Dependence of the volume per atom of MgZnO2 (P-4m2) on pressure

This entry determines the pressure at which the volume per atom of MgZnO2 (P-4m2) reaches 11.645 Å³, within 0.080 Å³, using PET-OMAD-S calculations in UPET 0.3.1. The data cover the settings 0, 5, 10 and 15 GPa and no others.

The search begins at 0 GPa, with a result of 11.865 Å³. It is known that pressure lowers the volume per atom. With the current value too high, the next run uses 5 GPa and yields 11.445 Å³. The target of 11.645 Å³ lies between the results for the neighbouring settings 0 GPa and 5 GPa, but neither result is within the tolerance. The closest is 5 GPa, with 11.445 Å³. A straight line between the two results reaches the target at about 2.6 GPa.